Aim: find the pressure at which KTi2BiO6 (P4/mmm) has a volume per atom of 11.594 Å³, within 0.030 Å³, using PBEsol in GPAW 26.7.0. Calculations can be done at 0, 2.5, 5 and 10 GPa and at no other settings.

A first run at 0 GPa yields 11.763 Å³. Because pressure lowers the volume per atom, a value that is too high points to 2.5 GPa as the next setting. It gives 11.613 Å³. With this result inside the tolerance, the search is complete.